# What strain along [010] under uniaxial stress gives CrMoB8 (C2/m) the wanted uniaxial stress

Aim of these runs: find the strain along [010] under uniaxial stress at which the uniaxial stress of CrMoB8 (C2/m) comes to 2.575 GPa within 0.600 GPa. Method: PET-OMat-S, program: UPET. I can only run the calculations at -1.6, -0.8, +0.8 and +1.6 %.

The first setting I try is -0.8 %. Result: -3.505 GPa. The value so far is too low. Since more stretching needs more tensile stress, I moved to +0.8 %, which gives 2.840 GPa. Close enough to 2.575 GPa. I stop the search after two runs. From interpolation between the runs, 2.575 GPa itself would fall at about +0.733 %.